This search looks among 11 crystals of space group Pm for one whose band gap is 4.709 eV within 0.100 eV, calculating candidates one by one with HSE06@PBE in GPAW 26.7.0. All structures had previously been relaxed with PBEsol, a different method from the one used for the properties. Each candidate's mean atomic mass, already known, appears in the table below.

| candidate | mean atomic mass (u) |
|---|---|
| ZnCd3Se4 | 89.8 |
| Rb2Se2SN2O3 | 43.7 |
| CsNaH2O2 | 31.7 |
| MgSn3O4 | 55.6 |
| Tl2S3N2O3 | 58.1 |
| KNaH2O2 | 16.0 |
| MgZn2CdTe4 | 97.2 |
| Ga5InSb3P3 | 76.8 |
| CdSnH2O4 | 37.1 |
| RbNaH2O2 | 23.7 |
| Al3InP4 | 40.0 |

Previous results for crystals of space group Pm suggest that their band gap mostly falls as the mean atomic mass rises, being smaller where the mean atomic mass is higher. This relation guided which candidates were tried.

The first calculation, for RbNaH2O2, yields 4.344 eV.

The result is below the target, so KNaH2O2, with a lower mean atomic mass of 16.0 u, is calculated next and gives 4.663 eV.

Since this result lies within the tolerance, the crystal is the one sought, and no further candidates were needed.